At which biaxial strain in the (001) plane does the density of IrW (Pmma) reach 20.750 g/cm³, within 0.030 g/cm³? We answer this with PBEsol calculations in VASP. Runs can be performed at -0.75, 0, +0.75 and +1.5 %, but not at any intermediate setting.

Starting at 0 %, we obtain 21.174 g/cm³. Given that stretching a crystal usually lowers its density, we step from a result that is too high to +0.75 %. There we find 20.958 g/cm³. By a linear estimate the target lies near +1.47 %. The nearest setting we can use is +1.5 %, which gives 20.741 g/cm³. This matches the target of 20.750 g/cm³ within the tolerance, so the search ends.